At which biaxial strain in the (0001) plane does the in-plane stress of Zn4CdSe3S2 (R3m) come to -1.4 GPa, within 0.3 GPa? This is answered with calculations using Stillinger-Weber in LAMMPS. At settings other than -2.4, -1.2, +1.2 and +2.4 %, no runs could be done.

The first run, at +2.4 %, gives 3.1 GPa. Up to this point the value was too high. It is known that more stretching needs more tensile stress, so the search moved to -1.2 % and obtained -1.6 GPa. This is within the tolerance, so the search ended after two runs. By interpolation between the runs, exactly -1.4 GPa corresponds to about -1.05 %.